**Determination of the biaxial strain in the (0001) plane that sets the strain normal to the plane of MoSeS (R3m)**

To find the biaxial strain in the (0001) plane giving MoSeS (R3m) a strain normal to the plane of -1.2 % (tolerance 0.1 %), a series of PBE+D3(BJ) calculations was run in GPAW 26.7.0. Only the settings -2, -1, +1 and +2 % can be run.

At +1 %, the calculated value is -0.6 %.

The current result is too high. Since a crystal that is stretched in a plane usually gets thinner across it, the next run uses +2 %, on the side this indicates. It gives -1.2 %.

The deviation from the target is within the tolerance, which ends the search.